Calculations with PBE+D3(BJ) in GPAW were used to find the biaxial strain in the (001) plane that brings the volume per atom of MgHgI4 (P-4m2) to 40.17 Å³ within 0.04 Å³. Calculations are available only at -1.5, -0.75, 0, +0.75 and +1.5 %.

The search starts at 0 %, with a result of 39.94 Å³. It is known that stretching a crystal usually gives it more volume. As the value so far is too low, the next run used +1.5 % and yielded 40.31 Å³.

Drawing a straight line through the last two points places the target at about +0.93 %. The run at +0.75 %, the nearest available setting, gives 40.14 Å³. The deviation from the target of 40.17 Å³ is within the tolerance, and the search ends after three runs.